**Finding the pressure that gives GaN (zinc blende) the wanted band gap**

For GaN (zinc blende), I want to know at which pressure the band gap equals 2.970 eV to within 0.010 eV. I run ABINIT with G0W0@LDA at a series of settings to find out. The crystal structures used here had already been relaxed with PBE before I ran these calculations. Runs are possible only at 0, 1.5, 3 and 4.5 GPa, so the answer has to come from these settings.

My first calculation was at 0 GPa. The result is 2.747 eV. First run: extreme setting, value too low. Remaining settings lie on one side. Run at 3 GPa gives 2.893 eV. From a straight line through the two most recent points, the target should be near 4.6 GPa. Running at 4.5 GPa, the closest available setting, gives 2.963 eV. This is within the tolerance, so I stopped the search after three runs.